# Finding the biaxial strain in the (0001) plane at which Zr3Si3N8 (P-6) has the desired in-plane stress

The aim is to find the biaxial strain in the (0001) plane at which the in-plane stress of Zr3Si3N8 (P-6) comes to 4.611 GPa, within 0.400 GPa. Calculations with PBE in GPAW 26.7.0 are used for this. Runs can be carried out at the following settings only: -1.6, -0.8, +0.8 and +1.6 %.

A first run is made at -1.6 %. It gives -4.076 GPa. It is known that more stretching needs more tensile stress. With the current value too low, this points to +0.8 % as the next setting, which gives 2.294 GPa.

A straight line through the last two runs reaches the target at about +1.67 %. The nearest setting available is +1.6 %, which gives 4.647 GPa. Since this is within the tolerance, the search is closed, having taken three runs in total.